This entry records a search for the biaxial strain in the (001) plane that brings the volume per atom of HfC (rock salt) to 12.00 Å³, with a tolerance of 0.03 Å³. Each run uses PBEsol in VASP 6.6.1. Calculations are available only at -1, 0, +1 and +2 %.

A first run at 0 % yields 12.21 Å³. At this stage the result is too high. It is known that stretching a crystal usually gives it more volume, so the search moved to -1 %, which gave 12.01 Å³. This lies within the tolerance, so the search ends here.